### A crystal with a set volume per atom, sought among crystals that contain barium

Which of 12 crystals that contain barium has a volume per atom of 15.3 Å³, within 0.5 Å³? Candidates are calculated one after another with MACE-MPA-0, run in MACE. Listed below is the mean atomic mass of each candidate, known beforehand.

| candidate | structure | mean atomic mass (u) |
|---|---|---|
| Ba3Hf2PbO9 | P4/mmm | 74.7 |
| Ba2HgB2O6 | R-3m | 53.9 |
| BaNbSbO6 | P312 | 49.8 |
| BaZn3Pb2O6 | C2 | 70.3 |
| BaMgZrTiO6 | F-43m | 39.7 |
| BaNbAl2O6 | R32 | 38.0 |
| Ba2Ti2SO5 | Pmm2 | 48.2 |
| BaCaZnN2 | Cmcm | 54.2 |
| BaSr2O3 | Cmcm | 60.1 |
| BaSnS3 | P6_3/mmc | 70.4 |
| Ba2TeO | P3m1 | 104.6 |
| BaZnSO | Cmcm | 62.7 |

Among crystals that contain barium, a higher mean atomic mass has mostly gone with a larger volume per atom in earlier results. The choice is guided by this.

1. BaZn3Pb2O6 is calculated first. Its volume per atom comes out as 16.7 Å³.
2. Since the last value exceeds the target, a candidate with a lower mean atomic mass is chosen. BaZnSO (62.7 u) gives 20.2 Å³.
3. Contrary to the rule of thumb, the value for BaZnSO lies further from the target. Evidently more than the mean atomic mass matters. The search proceeds. To bring the result down, BaNbSbO6 is calculated next, with a lower mean atomic mass of 49.8 u. It gives 16.5 Å³.
4. A linear estimate from the last two results places the target near a mean atomic mass of 45.6 u. The closest remaining candidate, Ba2Ti2SO5 at 48.2 u, gives 15.5 Å³.

The target of 15.3 Å³ is met by this crystal. The search is complete after four runs.